**Searching lanthanum interstitials for a wanted defect formation energy**

The task is to find a crystal among 8 lanthanum interstitials whose defect formation energy is 12.891 eV. A deviation of 0.500 eV is allowed. We calculate one candidate after another with MACE-MPA-0 in MACE 0.3.16. Previous calculations provide the maximum shift of a host atom for all candidates. They are listed in the following table.

| candidate | crystal structure | defect | max. shift of a host atom (Å) |
|---|---|---|---|
| LaSn3 | Cu3Au type | La interstitial, cell of 33 atoms | 0.6 |
| LaCe2O3 | P-3m1 | La interstitial, cell of 25 atoms | 2.0 |
| LaB6 | Pm-3m | La interstitial, cell of 29 atoms | 0.6 |
| La2O3 | C2/m | La interstitial, −2.4% biaxial strain in the (10-10) plane, cell of 31 atoms | 0.3 |
| CaLa2S4 | I-42d | La interstitial, cell of 29 atoms | 2.9 |
| LaYTa2O8 | P2 | La interstitial, cell of 25 atoms | 1.1 |
| CaLaCu4Ge4 | C2/m | La interstitial, cell of 31 atoms | 4.3 |
| NaLaNi4Si2 | P-6m2 | La interstitial, cell of 33 atoms | 4.0 |

We know something about lanthanum interstitials from earlier results. When their maximum shift of a host atom rises, their defect formation energy mostly falls. So a candidate with a larger maximum shift of a host atom likely has a lower defect formation energy.

The first candidate is the La interstitial in LaCe2O3. Its defect formation energy comes out as 6.983 eV. We are below the target. Next is the La interstitial in La2O3, with a smaller maximum shift of a host atom of 0.3 Å. Its result is 12.972 eV. The target of 12.891 eV is met by the La interstitial in La2O3, with 12.972 eV. In total we made two runs.